The question was which of 12 films with (010) faces that contain oxygen reaches an ionisation energy of 7.695 eV within 0.200 eV, and we answered it by calculating one candidate at a time with PBEsol in VASP 6.6.1.

For each candidate the mean nearest-neighbour distance is already known from earlier calculations:

| candidate | crystal structure | film | mean nearest-neighbour distance (Å) |
|---|---|---|---|
| Ag2O3(010) | Fdd2 | 6.4 Å | 1.958 |
| HfSnO4(010) | – | 7 Å, O at the surface | 1.999 |
| LiLa2TaO6(010) | P2_1/c | 11.5 Å | 2.034 |
| Cd2SnO4(010) | Pbam | 10.0 Å | 2.104 |
| GeSnO4(010) | Cmmm | 16.4 Å | 1.933 |
| LiBO2(010) | P2_1/c | 8.7 Å | 1.490 |
| BaSnO2(010) | P2_1/c | 5.5 Å | 2.183 |
| V2CdO6(010) | C2/m | 5.4 Å | 1.742 |
| ScTaO4(010) | P2/c | 11.4 Å | 1.933 |
| HfZn2SnO6(010) | P2_1/c | 10.7 Å | 1.976 |
| Sr2PdO3(010) | Immm | 8.0 Å | 2.151 |
| HfSiO4(010) | Cmmm | 16.3 Å | 1.848 |

In earlier results for films with (010) faces that contain oxygen, the ionisation energy was mostly lower where the mean nearest-neighbour distance was larger. The search uses this as a guide. The search began with BaSnO2(010), with a result of 3.514 eV. This is too low, so we turned to a crystal with a smaller mean nearest-neighbour distance: V2CdO6(010), whose mean nearest-neighbour distance is 1.742 Å, gives 7.606 eV. That is close enough to the target, 7.695 eV, and the search ends with this crystal after two runs.